## Candidate selection for a required mean nearest-neighbour distance among crystals of the NiAs type

We require a crystal, from 15 crystals of the NiAs type, whose mean nearest-neighbour distance is 2.830 Å (tolerance 0.030 Å). Each candidate is calculated in turn with the unnamed code at the HSE06 level.

Known values of mean atomic mass for the candidates are as follows.

```
candidate,mean atomic mass (u)
ZnTe,96.49
TaS,106.50
AuPb,202.08
IrPb,199.71
PdSn,112.56
CrP,41.48
PdGe,89.53
TaN,97.48
MoC,53.98
AuBi,202.97
NbS,62.48
InAu,155.89
RhPb,155.06
BeSe,43.99
TiS,39.96
```

Among crystals of the NiAs type, a higher mean atomic mass has generally gone with a larger mean nearest-neighbour distance in earlier results, and the search is steered accordingly.

PdSn was calculated first and gives 2.724 Å. The value falls short of the target. We therefore moved to RhPb, whose mean atomic mass is higher at 155.06 u, and obtained 2.736 Å. Next comes InAu, chosen for its higher mean atomic mass of 155.89 u because the last result was too low, and it yields 2.842 Å. That identifies the crystal sought. The search is complete after three runs.